Which share of W replaced by Mo brings the mean nearest-neighbour distance of ReW3 (Pm-3n) to 2.563 Å? We accept results within 0.001 Å. Each run is done with VASP at the PBEsol level. Runs can be done at 0, 33.3, 83.3 and 100 % and nowhere else. Any answer has to come from one of these settings.

The search begins at 0 %, with a result of 2.572 Å. Run one sat at the edge of the available settings. The value it gave was too high. So the search can only move one way from here. Next up is 83.3 %, which gives 2.557 Å. Drawing a straight line through the last two results gives about 50 %. The next run is at 33.3 %, the nearest option. The result is 2.564 Å. This value is close enough to the target of 2.563 Å. The search took three runs.

This table gathers all runs described so far. Each row is one run, in order.

| share replaced (%) | mean nearest-neighbour distance (Å) |
|---|---|
| 0 | 2.572 |
| 83.3 | 2.557 |
| 33.3 | 2.564 |